**Selecting the share of In replaced by Al for a given band gap in GaIn2As3 (Imm2)**

This section seeks the share of In replaced by Al for which GaIn2As3 (Imm2) attains a band gap of 1.117 eV, allowing a deviation of 0.080 eV. The band gap is calculated with r2SCAN using the unnamed plane-wave code. Runs were possible at 0, 25, 50, 75 and 100 % only, and the discussion below is confined to these settings.

As a starting point, the calculation at 100 % gives 1.798 eV. An extreme setting was chosen for the first run, and the result exceeds the target. Consequently the search is confined to one side of the range. The next run, at 75 %, returns 1.527 eV. The value moved towards the target but did not reach it. A calculation further along, at 50 %, gives 1.124 eV. The result agrees with the target of 1.117 eV to within the tolerance, so no further runs are required.